# A survey of crystals with the cubic perovskite structure for a chosen minimum direct gap

Calculations with Elk 10.4.9 at the WC level are applied to 10 crystals with the cubic perovskite structure, one at a time, to find a crystal whose minimum direct gap is 3.3 eV within 0.1 eV. The geometries entering these calculations stem from an earlier relaxation with PBE. Each candidate's mean atomic mass, known from the outset, is collected in the table that follows.

| candidate | mean atomic mass (u) |
|---|---|
| SrTiO3 | 36.70 |
| CsPbBr3 | 115.96 |
| CsPbF3 | 79.42 |
| YAlO3 | 32.78 |
| KCdF3 | 41.70 |
| BaZrO3 | 55.31 |
| PbTiO3 | 60.61 |
| KMgF3 | 24.08 |
| KZnF3 | 32.29 |
| SnPbO3 | 74.78 |

Since earlier results for crystals with the cubic perovskite structure show that those with a higher mean atomic mass mostly have a smaller minimum direct gap, the mean atomic mass of each candidate offered a guide to where its minimum direct gap would lie.

1. The first calculation, for PbTiO3, returns 1.6 eV.
2. Since the target is undershot, the next candidate is YAlO3, whose mean atomic mass is lower at 32.78 u, and it returns 3.4 eV.

The crystal thus satisfies the requirement, and the search concluded after two runs.